For TiS2 (CdI2 type), the pressure is sought at which the shortest interatomic distance equals 2.391 Å within 0.002 Å. The search uses PBEsol as implemented in the unnamed plane-wave code. Runs may be carried out at -2, -1, 0, 0.9, 2.1, 4.5, 9, 15, 22.5 and 30 GPa, and at no other settings.

A first calculation at 0 GPa returns 2.384 Å. It is known that pressure usually brings the atoms closer together. With the present value too low, the search therefore moves to -1 GPa, which returns 2.390 Å. The search therefore stops at -1 GPa, where the value of 2.390 Å meets the target of 2.391 Å. In all, two runs were needed.